**Zr3GeO8 (I-42m): setting the band gap through the choice of biaxial strain in the (001) plane**

The aim was a band gap of 3.93 eV for Zr3GeO8 (I-42m), to within 0.01 eV, by adjusting the biaxial strain in the (001) plane. The calculations used LDA in CP2K. Runs are possible at -0.8, 0, +0.8 and +1.6 % and at no other settings.

At 0 %, the calculation gives 4.00 eV. Because the result is too high and the trend is not yet known, I ran a second calculation at −0.8 %. The result was 4.06 eV. Linearly, the target would be reached at about +0.93 %. The nearest setting available is +0.8 %, and it yields 3.93 eV. The result is within the tolerance, which ends the search after three runs.